### Screening crystals that contain oxygen for a target electronic permittivity

The task is to find, among 10 crystals that contain oxygen, a crystal whose electronic permittivity is 3.09 to within 0.08. The electronic permittivity is computed with r2SCAN+D3(BJ) in the unnamed code, one crystal after another. Before the calculations, all structures were relaxed with a different method, r2SCAN. The table below lists the minimum direct gap for each candidate, taken from earlier calculations.

```json
[
  {"candidate": "LiTaO3", "structure": "R3c", "minimum direct gap (eV)": 4.381},
  {"candidate": "ZnAlGaO4", "structure": "R3m", "minimum direct gap (eV)": 2.525},
  {"candidate": "SrTiO3", "structure": "I4/mcm", "minimum direct gap (eV)": 2.311},
  {"candidate": "K2BiSbO4", "structure": "C2", "minimum direct gap (eV)": 2.095},
  {"candidate": "InGaZnO4", "structure": "R3m", "minimum direct gap (eV)": 1.766},
  {"candidate": "Cs2BiSbO4", "structure": "C2", "minimum direct gap (eV)": 2.667},
  {"candidate": "ScZnGaO4", "structure": "R3m", "minimum direct gap (eV)": 2.938},
  {"candidate": "Al2O3", "structure": "R-3c", "minimum direct gap (eV)": 7.138},
  {"candidate": "Na2BiSbO4", "structure": "C2", "minimum direct gap (eV)": 1.525},
  {"candidate": "Ag2BiSbO4", "structure": "C2", "minimum direct gap (eV)": 1.349}
]
```

Earlier results for crystals that contain oxygen show that those with a larger minimum direct gap mostly have a lower electronic permittivity. We use this to decide which candidate to try next. Our first candidate, K2BiSbO4, gives 3.77. That is too high, so the next candidate has a larger minimum direct gap: ScZnGaO4, with 2.938 eV. It gives 4.04. The result for ScZnGaO4 moved away from the target, against the rule of thumb. So the minimum direct gap is not all that counts, and we continue the search. Since the result exceeds the target, LiTaO3 follows, its minimum direct gap being larger at 4.381 eV. The result is 4.63. For LiTaO3 the rule of thumb fails, since its result lies further from the target. Other factors besides the minimum direct gap matter, and the search continues. As the result is too high, we proceed to Al2O3, whose minimum direct gap of 7.138 eV is larger. The calculation gives 3.06. We have found the crystal we were looking for, after four runs.